**A search over biaxial strain in the (001) plane for a chosen mean nearest-neighbour distance of CuO (P4_2/mmc)**

The aim was to find the biaxial strain in the (001) plane at which the mean nearest-neighbour distance of CuO (P4_2/mmc) reached 1.9740 Å, within 0.0010 Å. This was done with PBE calculations in Quantum ESPRESSO. The calculations were restricted to the settings -1.5, 0, +1.5 and +3 %, and no other values were accessible.

The first run, at 0 %, gave 1.9572 Å. The value so far was too low. Since stretching a crystal usually moves its atoms apart, the next run used +3 %, which gave 1.9744 Å. At +3 % the result, 1.9744 Å, met the target, so no further runs were needed beyond these two runs.